### Selecting from crystals of space group P-43m by target Young's modulus

This brief searches 8 crystals of space group P-43m for a Young's modulus of 258 GPa within 3 GPa. Candidates are calculated one by one with r2SCAN in GPAW 26.7.0. The table sets out the formation energy of every candidate, as known from earlier calculations.

```
candidate	formation energy (eV/atom)
Zn4TeSe3	-0.765
Ge5C3	0.574
Si5Ge3	0.018
SiGe7	0.008
In4SbAs3	-0.342
ZnCd3Te4	-0.559
Al4SbAs3	-0.516
Ga4SbAs3	-0.377
```

Among crystals of space group P-43m, a higher formation energy has mostly gone with a higher Young's modulus in earlier results. The choice follows this. First comes SiGe7. Its Young's modulus is 136 GPa. Too low, so the search moves to a higher formation energy and takes Ge5C3, with 0.574 eV/atom. The result is 257 GPa. This crystal is the one sought, and the search ends.